In this example we had 11 crystals that contain selenium and wanted to find one with a minimum direct gap of 4.12 eV, within 0.10 eV. We calculated the minimum direct gap with r2SCANh in VASP 6.6.1, one candidate at a time. The structures used here came from an earlier relaxation with PBEsol. To guide the search, we used the mean atomic mass, which was already known for all candidates. The table below gives it.

```
candidate            mean atomic mass (u)
ZnSe (zinc blende)                   72.2
MgCd2Se3 (P3m1)                      81.0
TaTl3Se4 (I-43m)                    138.7
Zn2Cd2TeSe2S (P3m1)                  84.1
Ti3SnSe8 (P-4)                       74.5
Pb2SeSO6 (Pm)                        62.1
Sr2SeSO6 (Pm)                        38.2
Cd2HgSe3 (P3m1)                     110.4
ZnSe (wurtzite)                      72.2
BeCd2Se3 (P3m1)                      78.5
HgCdSe2 (P-4m2)                     117.7
```

Our choice was guided by earlier results for crystals that contain selenium. In those, a higher mean atomic mass had mostly come with a smaller minimum direct gap. As the first candidate we took Ti3SnSe8. The result was 1.77 eV. This was too low, so next we chose a crystal with a lower mean atomic mass: Pb2SeSO6, whose mean atomic mass is 62.1 u. It gave 4.13 eV. Since this matched the target of 4.12 eV closely enough, we had found the crystal we wanted.